Search for a target band gap in a set of crystals of four elements

This brief records a search among 8 crystals of four elements for a band gap of 3.211 eV (tolerance 0.100 eV). Each candidate is calculated in turn with ABINIT at the PBEsol level.

Earlier calculations provide the mean nearest-neighbour distance for every candidate, as given in the following table.

```
candidate   structure  mean nearest-neighbour distance (Å)
TaNbRu2Sb2      P-4m2                               2.6519
BaSrZr2O6        Pmm2                               2.2020
LaScAl2O6        Imm2                               1.9556
Ca2TiSnO6       Fm-3m                               2.1007
AlGa2Sb2P       I-4m2                               2.5293
ZrTi2WC4         R-3m                               2.1833
AlInSbAs          R3m                               2.6090
HfSi2GeO8       I-4m2                               1.6950
```

Among crystals of four elements, a larger mean nearest-neighbour distance has in earlier results mostly gone together with a smaller band gap. The search makes use of this tendency.

1. The search starts with LaScAl2O6, and the result is 3.749 eV.
2. The value lies above the target. Moving to a larger mean nearest-neighbour distance, the next choice is Ca2TiSnO6 (mean nearest-neighbour distance: 2.1007 Å), with the result 3.276 eV.

Since the value is sufficiently close to the target of 3.211 eV, this is the crystal that was being looked for. The search required two runs.